**Search over biaxial strain in the (0001) plane for a prescribed volume per atom of LuScO3 (P3m1)**

Target: volume per atom of LuScO3 (P3m1) equal to 12.45 Å³, tolerance 0.01 Å³. Variable: biaxial strain in the (0001) plane. Method: PBE. Program: SIESTA 5.4.2. Runs are available only at the following settings: 0, +0.8, +1.6 and +2.4 %.

Run 1, at 0 %: 12.22 Å³. The current result is too low. It is known that stretching a crystal usually gives it more volume. Accordingly, +0.8 % is chosen next. Result: 12.30 Å³.

Assuming a linear dependence between the last two runs gives +2.30 %. The closest setting available, +2.4 %, yields 12.45 Å³. The search is terminated: the tolerance is satisfied after three runs.